## Finding the right biaxial strain in the (001) plane for a target density of Si2Ge2SnC (Cm)

For Si2Ge2SnC (Cm), which biaxial strain in the (001) plane brings the density to 4.72 g/cm³, give or take 0.01 g/cm³? We find out by running r2SCAN in VASP. Calculations can be done at -1.2, 0, +1.2 and +2.4 % and at no other settings.

Our first calculation is at 0 %, and it gives 4.88 g/cm³. So far the result is too high. We know that stretching a crystal usually lowers its density. That points us to +2.4 %, and this run gives 4.72 g/cm³. This lands close enough to 4.72 g/cm³, and we stop.